Finding a crystal with a set maximum gap near the Fermi level among point defects in crystals that contain gallium

Using PBE in the unnamed plane-wave code, calculate the maximum gap near the Fermi level of 16 point defects in crystals that contain gallium one by one until one comes to 1.528 eV within 0.060 eV.

Distance to the site's neighbours for each candidate, from earlier calculations:

```
candidate   crystal structure                      defect  mean distance to neighbours (Å)
GaB5As6                    Cm  Ge-doped, cell of 36 atoms                             2.10
AlGaIn2N4                  Pm   C-doped, cell of 32 atoms                             2.10
Ga5InP6                    Cm  As-doped, cell of 24 atoms                             2.50
Al3GaIn2N6               P3m1  Se-doped, cell of 36 atoms                             2.50
GaN                  wurtzite  Ge-doped, cell of 36 atoms                             1.92
GaAlAs2                Pmn2_1  Ge-doped, cell of 32 atoms                             2.46
LuGaIn2O6                  R3   N-doped, cell of 40 atoms                             2.23
AlGa2As3                 Imm2  Sn-doped, cell of 30 atoms                             2.68
GaInO3               P6_3/mmc  Ge-doped, cell of 30 atoms                             1.90
Ga2In3P5                  R3m  Pb-doped, cell of 30 atoms                             2.68
AlGa2N3                P6_3mc  Hg-doped, cell of 36 atoms                             2.23
Al2Ga3InN6                 Cm                    11.1% Ge                             1.93
Al3GaO6                    Cm  Si-doped, cell of 40 atoms                             1.67
GaInAsP            I2_12_12_1                      25% Cd                             2.61
AlGa2In2P5              I-4m2  As-doped, cell of 50 atoms                             2.61
Al2GaInSb4              P-4m2                    12.5% Ge                             2.60
```

Earlier results for point defects in crystals that contain gallium show that those with a larger distance to the site's neighbours mostly have a smaller maximum gap near the Fermi level. Used this to choose the next candidate.

Started with C-doped AlGaIn2N4. Its maximum gap near the Fermi level comes out at 0.733 eV. The value is too low, so the next pick has a smaller distance to the site's neighbours. Si-doped Al3GaO6, with 1.67 Å, gives 3.454 eV. A straight line through the last two results puts the target at a distance to the site's neighbours of about 1.97 Å. Nearest of those left is Al2Ga3InN6 with 11.1% Ge, at 1.93 Å, and it gives 1.548 eV. Match found: this is the crystal that was looked for. Search closed.